Here the task is to pick, out of 13 crystals of space group R-3m that contain oxygen, one whose formation energy is -0.80 eV/atom, within 0.07 eV/atom. Each candidate is run separately with RPA@r2SCAN in VASP. The crystal structures had been relaxed with r2SCAN before these calculations. Below is the mean atomic mass of each candidate, which is known in advance.

| candidate | mean atomic mass (u) |
|---|---|
| Mg2GaIn3O8 | 42 |
| YAuO2 | 79 |
| ScSiO | 30 |
| MnPdO2 | 48 |
| ScAgO2 | 46 |
| ZnPdO2 | 51 |
| ZnPtO2 | 73 |
| AlAgO2 | 42 |
| AgAuO2 | 84 |
| NiAuO2 | 72 |
| TaGaO2 | 71 |
| GaIn3Cd2O8 | 55 |
| Zn2GaIn3O8 | 48 |

To pick the next candidate, it helps that earlier results for crystals of space group R-3m that contain oxygen show the formation energy mostly rising with the mean atomic mass: a higher mean atomic mass tends to mean a higher formation energy. First up is ScSiO, which gives -2.21 eV/atom. Too low. Moving to a higher mean atomic mass, the next candidate is ZnPdO2 at 51 u, giving -0.79 eV/atom. This crystal matches -0.80 eV/atom within tolerance, which ends the search.